Here is how I looked for the pressure that brings the change in volume per atom of V (bcc) to −2.48 %, within 0.20 %. All runs used PBEsol in SIESTA. Keep in mind that the calculations can only be done at 2.5, 5, 7.5 and 10 GPa.

I started at 7.5 GPa, which gave −3.39 %. Too low, but with only one run I couldn't tell which way to move. A second run at 10 GPa gave −4.51 %. Drawing a straight line through the last two results puts the target near 5.5 GPa, so I went to the closest setting, 5 GPa, and got −2.35 %. This lands close enough to the target of −2.48 %, and the search ended after three runs.

The table that follows lists the same runs again, in the order in which they were made.

\begin{tabular}{lr}
\hline
pressure (GPa) & change in volume (\%) \\
\hline
7.5 & -3.39 \\
10 & -4.51 \\
5 & -2.35 \\
\hline
\end{tabular}